Among crystals with the zinc-blende structure: a crystal with a specified formation energy

One candidate at a time, the formation energy of 8 crystals with the zinc-blende structure is calculated with PET-MAD-S 1.6+D3(BJ) in UPET until one comes to −0.729 eV/atom within 0.020 eV/atom. The mean atomic mass of each candidate is already known and is listed below.

| candidate | mean atomic mass (u) |
|---|---|
| InN | 64 |
| BeS | 21 |
| GaAs | 72 |
| CuI | 95 |
| CuBr | 72 |
| GaP | 50 |
| GaSb | 96 |
| CuCl | 49 |

For crystals with the zinc-blende structure, earlier data link a higher mean atomic mass to a higher formation energy in most cases, and this steers the selection.

First comes InN. Its formation energy is −0.154 eV/atom.

Too high, so the search moves to a lower mean atomic mass and takes BeS, with 21 u. The result is −1.294 eV/atom.

A straight line through the last two results puts the target at a mean atomic mass of about 42 u. Of those left, CuCl comes nearest (49 u) and gives −0.548 eV/atom.

Search closed without a match. On the results so far and the rule guiding the search, the wanted crystal should have a mean atomic mass between 21 u and 49 u, but none of the untried candidates falls within that range. The nearest result was that of CuCl, at −0.548 eV/atom.